I want to find the biaxial strain in the (11-20) plane at which SnPb4SeS4 (R3m) has a density of 7.110 g/cm³, to within 0.010 g/cm³. The runs use PBE in VASP. The setup allows runs at -2.4, -1.6, -0.8 and 0 %, with no settings in between or beyond these.

First run: at -2.4 %, the value is 7.255 g/cm³. The value so far is too high. Since stretching a crystal usually lowers its density, the next run moves to -1.6 %, which gives 7.182 g/cm³.

A linear estimate from the last two points puts the target near -0.81 %. I run at -0.8 %, the closest setting, and get 7.110 g/cm³. With this result inside the tolerance, the search is complete after three runs.